The aim is to find, among 11 crystals that contain cadmium, a crystal whose formation energy comes to -0.6560 eV/atom within 0.0700 eV/atom. The formation energy of one candidate at a time is calculated with MACE-MPA-0 in MACE.

The following table lists the candidates together with their volume per atom, which earlier calculations had already provided.

```
candidate	structure	volume per atom (Å³)
ZnCdSb2O7	Imma	12.452
Cd4Sb2O	I4/mmm	22.952
CdSnSe2	P-4m2	34.349
Mg2Zn3CdO6	P31m	12.964
Hf4ZnCdO10	Amm2	14.306
MgAl4CdS8	F-43m	19.480
Cr2CdS4	spinel	19.648
In2CdGeSb4	I-42m	34.395
MgZnCd2S2O2	Amm2	19.692
Ba2ZnCdSe2O2	Pm	24.287
Zn3CdTe2S2	P-4m2	26.208
```

The choice of candidates followed a trend seen in earlier results for crystals that contain cadmium, where a larger volume per atom mostly comes with a higher formation energy.

The search starts with ZnCdSb2O7, whose formation energy comes out at -1.4944 eV/atom.

Being below the target, this calls for a larger volume per atom. The next candidate is therefore Cr2CdS4, whose volume per atom of 19.648 Å³ leads to -0.6948 eV/atom.

That result matches the target of -0.6560 eV/atom, so this crystal is the one that was sought.